Task for SnO2 (rutile): tune the strain along [110] under uniaxial stress until the volume per atom hits 12.78 Å³, within 0.02 Å³. All runs use PBEsol in CP2K. The setup allows runs at -0.8, 0, +0.8 and +1.6 % and at no other settings.

We start at 0 % and get 12.67 Å³. The value so far is too low. Since stretching a crystal usually gives it more volume, the next run moves to +0.8 %, which gives 12.75 Å³.

Still short of the target after a step in the right direction. A run further on, at +1.6 %, gives 12.83 Å³. The available settings offer no match. +0.8 % and +1.6 % are neighbours whose results enclose 12.78 Å³, and both miss it by more than the tolerance. The nearest is +0.8 %, which gives 12.75 Å³, and a straight line between the results crosses the target near +1.10 %.